Finding the pressure that gives Tl3AsSe3 (R3m) a target band gap

At which pressure does the band gap of Tl3AsSe3 (R3m) come to 0.79 eV, within 0.03 eV? This was determined from HSE06@PBE calculations in GPAW. The crystal structures had been relaxed beforehand with r2SCAN, a different method from the one used here. Apart from 0, 1, 2 and 3 GPa, no settings are accessible to the runs.

A first calculation was made at 0 GPa, giving 1.23 eV. A result that is too high at the edge of the range leaves only one direction open. Accordingly, 1 GPa was chosen next, giving 0.96 eV. A straight line through the last two runs reaches the target at about 1.6 GPa. The nearest available setting is 2 GPa, which gives 0.78 eV. This falls within the tolerance, so the search is complete after three runs.

The runs are summarized in the following table, in chronological order.

```
pressure (GPa)  band gap (eV)
0                        1.23
1                        0.96
2                        0.78
```